**Finding the pressure that gives GaAuTe2 (R-3m) the wanted mean nearest-neighbour distance**

At which pressure does the mean nearest-neighbour distance of GaAuTe2 (R-3m) reach 2.8822 Å, within 0.0030 Å? I ran PBE+D3 calculations in CP2K to find out. The settings we could run are 0, 1, 2 and 4 GPa. Nothing in between was computed.

The first calculation, at 2 GPa, gives 2.8674 Å. Pressure usually brings the atoms closer together. Given that the value is too low, 0 GPa is the sensible next setting, and it gives 2.8969 Å. Drawing a straight line through the last two results puts the target near 1.0 GPa. I ran the nearest setting, 1 GPa, and got 2.8814 Å. This one is inside the tolerance, and the search ends with three runs.